The aim is to find a crystal among 8 crystals of two elements whose formation energy is -0.577 eV/atom, accurate to 0.090 eV/atom. Candidates are run one at a time with r2SCAN+rVV10 in the unnamed code.

From previous calculations, the volume per atom of each candidate is as follows.

```
candidate,structure,volume per atom (Å³)
V2O5,P2_1/m,11.13
SrO,zinc blende,21.55
BeI2,Ibam,33.99
CaO,CsCl type,12.10
PbSe,Cmcm,28.41
Rh2Ge,Pnma,13.76
CsH,rock salt,31.08
CdS,rock salt,20.02
```

For crystals of two elements, previous results suggest that the formation energy is usually higher when the volume per atom is larger. This steers the search.

A first calculation, for V2O5, yields a formation energy of -2.490 eV/atom. The value falls short of the target, which points to a larger volume per atom. The next candidate is PbSe, with 28.41 Å³, giving -0.634 eV/atom. This is the crystal in question, found after two runs.